Search over biaxial strain in the (10-10) plane for a chosen mean nearest-neighbour distance of Zr2Hf2N3 (R3m)

The aim is to find the biaxial strain in the (10-10) plane that brings the mean nearest-neighbour distance of Zr2Hf2N3 (R3m) to 2.215 Å, with a tolerance of 0.002 Å. Runs were done with PET-OMAD-S in UPET. Runs can only be performed at the following settings: -2.25, -1.5, -0.75 and 0 %.

The first run, at 0 %, gives 2.245 Å.
The value so far is too high. Since stretching a crystal usually moves its atoms apart, the next run uses -1.5 %, which gives 2.225 Å.
The linear estimate based on the last two points is about -2.25 %. Since -2.25 % is the nearest setting that can be used, it was run next and yields 2.215 Å.
The result is close enough to the target of 2.215 Å, and three runs were needed in total.

Each of the runs discussed above is collected in the table that follows, ordered as they were run.

```
strain (%)  mean nearest-neighbour distance (Å)
0                                         2.245
-1.5                                      2.225
-2.25                                     2.215
```